# Which pressure puts the lattice parameter a of CaS (rock salt) where I want it

Using PET-OMAD-S in UPET, I vary the pressure until the lattice parameter a of CaS (rock salt) is 5.5358 Å to within 0.0050 Å. My runs have to be done at one of 0, 1, 2, 3 and 4 GPa.

First setting tried: 0 GPa. Result: 5.6330 Å.

Result is too high. From physics, pressure usually shortens the lattice parameters. Next I ran 2 GPa, and it gave 5.5731 Å.

Drawing a straight line through the last two points puts the target near 3.2 GPa. At 3 GPa, the nearest available, the result is 5.5452 Å.

Closer, but not there yet. Going further in the same direction, 4 GPa gives 5.5202 Å.

I found no setting that works. Between the adjacent settings 3 GPa and 4 GPa the result passes through 5.5358 Å, but neither run is within tolerance. The nearer one is 3 GPa at 5.5452 Å. Drawing a straight line between the two results, I would expect the target at roughly 3.4 GPa.